Which crystal, of 13 crystals that contain beryllium, reaches a minimum direct gap of 1.562 eV, within 0.090 eV? Candidates are calculated singly with PBEsol in VASP. Earlier calculations give the volume per atom of each candidate:

| candidate | structure | volume per atom (Å³) |
|---|---|---|
| Zn3BeTe4 | R3m | 26.49 |
| Zn3BeS4 | R3m | 17.98 |
| Be3PbO4 | P-62c | 10.27 |
| Be2CdS3 | I-4m2 | 17.23 |
| MgZn2Be2O5 | Cm | 9.58 |
| Zn3BeSe4 | R3m | 21.05 |
| BeWO4 | F-43m | 20.05 |
| ZnBeO2 | I-42d | 9.00 |
| MgBeSe2 | P3m1 | 21.33 |
| Be4TeSe3 | P-43m | 18.18 |
| Be2Cd4Te3Se3 | P3m1 | 27.13 |
| Be3CdTe4 | P-43m | 24.95 |
| LiBeSb | P6_3mc | 16.57 |

Earlier results for crystals that contain beryllium suggest that a larger volume per atom usually comes with a smaller minimum direct gap. The search uses this. BeWO4 comes first. Its minimum direct gap is 4.910 eV. Since the value is too high, Be2Cd4Te3Se3 is tried next for its larger volume per atom of 27.13 Å³. It gives 0.297 eV. By a straight line through the two latest results, the target lies near a volume per atom of 25.19 Å³. Be3CdTe4, at 24.95 Å³, is nearest and gives 1.807 eV. A linear estimate from the last two results gives a volume per atom of about 25.30 Å³. The closest remaining candidate is Zn3BeTe4, with 26.49 Å³. It gives 1.592 eV. A match. Search finished after four runs.